Which of 10 crystals of four elements has a band gap of 3.09 eV, within 0.10 eV? We calculated the band gap with PBE in SIESTA 5.4.2, one candidate at a time. All structures used here were relaxed beforehand with PBEsol. Below, each candidate is listed together with its known mean atomic mass.

```
candidate	mean atomic mass (u)
Ba2YTaO6 (P4/mmm)	64.05
SrZnOsO4 (I4mm)	58.18
Ga2Tl2Te3Se (Fmm2)	126.25
Ta3V3GaGe (R3)	104.75
Zr2SnPbO6 (R3m)	60.44
Y2HfTiO7 (Cm)	46.92
Ba2NbBiO6 (Pmm2)	67.25
ScAl4Ga3N8 (Pm)	29.63
Hf2Ti2Si3Ge (Pm)	76.20
ZrNiSiGe (Pmn2_1)	62.66
```

Earlier results for crystals of four elements show that those with a higher mean atomic mass mostly have a smaller band gap. This trend was used to guide the choice among the candidates. The first candidate, Ga2Tl2Te3Se, gives a band gap of 0.26 eV. To raise the result, we selected a crystal with a lower mean atomic mass: Ba2NbBiO6, at 67.25 u. Its calculation yields 1.27 eV. Since the result is too low, ScAl4Ga3N8, whose mean atomic mass is lower at 29.63 u, was calculated next, giving 3.16 eV. This agrees with the target of 3.09 eV within the tolerance, so this crystal is the one sought, identified after three runs.